# Searching crystals of space group Cm for a target volume per atom

Among 11 crystals of space group Cm, the aim is to find a crystal with a volume per atom of 18.011 Å³, within 0.600 Å³. The calculations use PET-OMAD-S+D3(BJ) in UPET 0.3.1 and treat one candidate at a time.

Each candidate's mean atomic mass is known beforehand and is shown in the following table.

```
candidate     mean atomic mass (u)
Mg2Cd2Te3Se                   91.9
GeSnC2                        53.8
Mo4TeSe4S3                    77.0
ScAlIn2N4                     44.7
Si3Ge3SnC                     54.1
Bi2Sb2Te3S3                  114.0
Al4In2As3P3                   54.6
WMo2S6                        63.1
ScGa2In3P6                    59.6
Al4SbAsP2                     45.8
Bi2Sb2Te3Se3                 128.1
```

The search is guided by earlier results for crystals of space group Cm, in which those with a higher mean atomic mass mostly also have a larger volume per atom. Starting with WMo2S6, the calculation gives 16.258 Å³. This is too low, so a crystal with a higher mean atomic mass is next: Mo4TeSe4S3, whose mean atomic mass is 77.0 u. It gives 18.354 Å³. The search ends here, as this crystal is the one that was looked for.